**Finding the biaxial strain in the (001) plane that gives Ti4MoN5 (C2/m) a set mean nearest-neighbour distance**

Unnamed-code calculations with PBEsol guide the search. The target is a mean nearest-neighbour distance of 2.063 Å for Ti4MoN5 (C2/m), within 0.001 Å. We vary the biaxial strain in the (001) plane. We can run the calculation only at -3, -2, -1 and 0 %.

The first run, at 0 %, gives 2.076 Å. Here stretching a crystal usually moves its atoms apart. Our result is too high, so −1 % is the sensible next step. It yields 2.070 Å. The linear estimate from the last two runs is about −2.2 %. The nearest setting we can use is −2 %. The result is 2.063 Å. The result is within the tolerance, so no further run is needed.